**Finding the pressure at which K2S (antifluorite) reaches a target lattice thermal conductivity at 300 K**

For K2S (antifluorite), we look for the pressure that brings the lattice thermal conductivity at 300 K to 7.0 W/(m K), within 0.2 W/(m K). The runs are done with PBEsol in Quantum ESPRESSO 7.5. Runs can only be done at 0, 1.5, 3 and 6 GPa. Nothing in between is available.

The search begins at 6 GPa, with a result of 7.5 W/(m K). With the first run at an extreme setting giving too high a value, there was only one way to go, and 1.5 GPa was run next, giving 5.9 W/(m K). The results at 1.5 GPa and 6 GPa enclose the target. At 3 GPa, between them, the calculation gives 7.1 W/(m K). That is close enough to the target of 7.0 W/(m K), so the search stops here after three runs.